Question: which of 13 crystals that contain rubidium reaches a minimum direct gap of 1.258 eV, to within 0.300 eV? Candidates are run one after another with r2SCAN in GPAW 26.7.0.

The formation energy of every candidate is already known from earlier calculations:

| candidate | formation energy (eV/atom) |
|---|---|
| RbAlF4 (P4/mbm) | -3.623 |
| RbCdBr3 (P6_3mc) | -1.558 |
| CsRbZrF6 (P-3m1) | -3.690 |
| Rb2Ni3S4 (Fmmm) | -0.895 |
| RbS3Br (R3m) | -0.439 |
| Rb2SnF6 (Fm-3m) | -2.975 |
| RbCl (rock salt) | -2.228 |
| RbSn2Sb3O12 (R-3) | -1.535 |
| RbZn2BO3F2 (R32) | -2.352 |
| RbCdHCO3 (P-6m2) | -1.266 |
| Rb2AgBiCl6 (Fm-3m) | -1.530 |
| Rb2SnI4BrCl (I4mm) | -1.325 |
| Rb2SnCl6 (Fm-3m) | -1.762 |

The choice is guided by earlier results for crystals that contain rubidium, where the minimum direct gap is mostly smaller when the formation energy is higher.

1. A first calculation for Rb2SnF6 gives a minimum direct gap of 6.583 eV.
2. Since that is too high, we pick Rb2Ni3S4, whose formation energy is higher at -0.895 eV/atom. Its result is 1.215 eV.

That matches the target of 1.258 eV, so the search ends here.